The task is to find which of 10 crystals of space group Cmmm comes to a density of 5.2 g/cm³, allowing 0.1 g/cm³. The candidates are calculated with LDA in the unnamed plane-wave code, one at a time. The following table gives the mean atomic mass of all candidates, which is known beforehand.

| candidate | mean atomic mass (u) |
|---|---|
| Sc3GaN4 | 33 |
| ScTaO4 | 48 |
| ZrTiSi2 | 49 |
| SiGeO4 | 27 |
| NbSbTe4 | 121 |
| NbVO4 | 35 |
| La3Sn7 | 125 |
| ZrTi3O8 | 30 |
| TiVO4 | 27 |
| BaSrHf2O6 | 68 |

Among crystals of space group Cmmm, a higher mean atomic mass has mostly been found together with a higher density in earlier results, so this helped decide which candidate to try next.

The first calculation is for TiVO4 and gives 4.6 g/cm³. The value is too low. The next choice is therefore ScTaO4, which has a higher mean atomic mass of 48 u, and its result is 7.0 g/cm³. The last two results give a straight line. The target lies at a mean atomic mass of about 32 u. Of the candidates left, Sc3GaN4 is closest (33 u). It gives 5.2 g/cm³. The result is within the tolerance, which means this crystal is the answer, found after three runs.